## Determination of the biaxial strain in its plane at which ZrS2 (single layer) attains a specified minimum optical phonon frequency

Calculations with PBE in Quantum ESPRESSO 7.5 are carried out at several values of the biaxial strain in its plane until the minimum optical phonon frequency of ZrS2 (single layer) lies within 0.50 cm⁻¹ of 145.95 cm⁻¹. The available runs are limited to the settings -1, 0, +1 and +2 %.

The initial run is made at +2 % and gives 137.82 cm⁻¹. The search began at the end of the range. That first value was too low. So the remaining settings all lie on one side. Next comes +1 %, which gives 142.30 cm⁻¹. Drawing a straight line through the two latest results gives roughly +0.2 %. The run is made at 0 %, the nearest available, and returns 145.88 cm⁻¹. The result meets the target within the tolerance, and the search stops here, after three runs.